It is asked which of 11 crystals of space group C2/m has a minimum direct gap of 1.9 eV, within 0.2 eV. The minimum direct gap is calculated with r2SCAN in VASP 6.6.1 for one candidate at a time. The structures used here had previously been relaxed with PBE.

For all candidates the mean atomic mass is known in advance. The values are given in the following table.

| candidate | mean atomic mass (u) |
|---|---|
| AgAu3S2 | 127 |
| ScInO3 | 42 |
| Lu4TiSe4O4 | 87 |
| NaBiO2 | 66 |
| La4Y2O9 | 58 |
| MgBe2Pb2S5 | 62 |
| Mg4ZnS5 | 32 |
| Mg4ZnSe5 | 56 |
| Mg4ZnO5 | 24 |
| Ga2O3 | 37 |
| Bi4AsBrO4 | 105 |

Earlier results for crystals of space group C2/m show that those with a higher mean atomic mass mostly have a smaller minimum direct gap. This is used to guide the choice of candidates.

1. The calculation is first performed for Mg4ZnS5, yielding a minimum direct gap of 2.7 eV.
2. A crystal with a higher mean atomic mass is needed because the last value is too high. The choice falls on Mg4ZnSe5 (mean atomic mass 56 u), which gives 1.8 eV.

The target of 1.9 eV is met within the tolerance, and the search among the crystals ends here.